The target is a volume per atom of 22.09 Å³, within 0.50 Å³. The candidates are 10 crystals that contain arsenic. Each is calculated in turn with rev-vdW-DF2 in VASP.

We already know the mean atomic mass of every candidate. The table lists these values.

| candidate | mean atomic mass (u) |
|---|---|
| Sr2Sn2As3Cl3 (Cm) | 74.38 |
| Cu2AsCl (P4mm) | 59.37 |
| Al4B2As3N3 (P3m1) | 33.03 |
| Ca3As4P2Cl4 (P3m1) | 47.97 |
| As2O3 (Fd-3m) | 39.57 |
| ScGe2AsO5 (P3m1) | 38.35 |
| AlBAs2 (P3m1) | 46.91 |
| Tl3AsSeS2 (Cm) | 118.74 |
| As4SeS (Pc) | 68.45 |
| CdSiAsI (P3m1) | 85.58 |

The choice rests on earlier results for crystals that contain arsenic. There, a higher mean atomic mass mostly comes with a larger volume per atom. First candidate: CdSiAsI, with a volume per atom of 31.39 Å³. The value is too high. We choose AlBAs2, whose mean atomic mass is lower, at 46.91 u. It returns 17.51 Å³. Draw a straight line through the last two points. It meets the target near a mean atomic mass of 59.67 u. Cu2AsCl is closest, at 59.37 u, and yields 18.82 Å³. This is too low. So a crystal with a higher mean atomic mass comes next. That is Sr2Sn2As3Cl3, with a mean atomic mass of 74.38 u. It gives 27.68 Å³. A linear estimate asks for a mean atomic mass of about 64.91 u. Of the remaining crystals, As4SeS is nearest, with 68.45 u. This gives 22.03 Å³. That is the crystal we wanted. The search took five runs.